Among 13 crystals of space group P3m1 that contain selenium, one with a minimum direct gap of 1.1 eV, within 0.1 eV, is sought. Each candidate gets its own r2SCAN+rVV10 calculation in the unnamed code. The candidates, with formation energy as known from earlier calculations:

\begin{tabular}{lr}
\hline
candidate & formation energy (eV/atom) \\
\hline
Ga2GeSb2Se7 & -0.35 \\
Sn3TeSeS & -0.39 \\
W2Te3Se & -0.19 \\
InGeBi3Se7 & -0.44 \\
MoSeS & -0.90 \\
ZnPbSe2 & -0.56 \\
Ga8Te2Se3S3 & -0.62 \\
Cd2TeSe & -0.60 \\
Al8Te2Se3S3 & -0.77 \\
In8Te2Se3S3 & -0.61 \\
Ga3InSe4 & -0.65 \\
SbAs5Te7Se2 & -0.02 \\
GaGeBi3Se7 & -0.38 \\
\hline
\end{tabular}

Guide for the choice: in earlier results for crystals of space group P3m1 that contain selenium, formation energy and minimum direct gap mostly move in opposite directions, a higher formation energy with a smaller minimum direct gap.

The first candidate is W2Te3Se. Its minimum direct gap comes out as 0.9 eV.

To raise the result, the next crystal has a lower formation energy: Ga2GeSb2Se7, at -0.35 eV/atom. Its calculation gives 0.6 eV.

Ga2GeSb2Se7 breaks the rule of thumb: its result lies further from the target. The formation energy does not settle everything, and the search continues. Since the value is too low, Ga8Te2Se3S3 is tried next for its lower formation energy of -0.62 eV/atom. It gives 1.0 eV.

The search ends here, with this crystal as the answer.